Among 9 crystals with the cubic perovskite structure, we look for one with a transverse speed of sound of 3.58 km/s within 0.10 km/s. The transverse speed of sound is calculated for one candidate at a time with SCAN in VASP 6.6.1. The table gives the known mean atomic mass for every candidate.

```
candidate  mean atomic mass (u)
CsCaCl3                   55.87
CsPbCl3                   89.29
MgTiO3                    24.03
PbTiO3                    60.61
CsCuCl3                   60.56
SrZrO3                    45.37
ZrSnO3                    51.59
PbZrO3                    69.28
CsHgCl3                   87.97
```

Earlier results are available for crystals with the cubic perovskite structure. They show that the transverse speed of sound mostly falls as the mean atomic mass rises, so a higher mean atomic mass points to a lower transverse speed of sound. This guides the selection.

The first candidate is SrZrO3, with a transverse speed of sound of 4.30 km/s. The value lies above the target. The next choice is CsCuCl3, with a higher mean atomic mass of 60.56 u. It gives 2.37 km/s. A linear estimate gives a mean atomic mass of about 51.04 u. Among the remaining candidates, ZrSnO3 comes closest at 51.59 u. It gives 3.64 km/s. This crystal meets the target within the tolerance. The search is complete.